Finding the thickness of a film with (110) faces at which HgSe (zinc blende) attains a chosen minimum direct gap

At what thickness of a film with (110) faces does HgSe (zinc blende) reach a minimum direct gap of 0.28 eV, within 0.05 eV? I addressed this with a series of r2SCAN+rVV10 calculations in VASP. Before these calculations, I had relaxed all structures with r2SCAN. Calculations can be carried out only at the following settings: 4.3, 8.7, 13 and 17.4 Å.

The first run, at 8.7 Å, gave 0.81 eV.

With the result above the target and no direction yet known, I tried 17.4 Å next, which gave 0.30 eV.

This lies within the tolerance around the target of 0.28 eV, so I ended the search after two runs.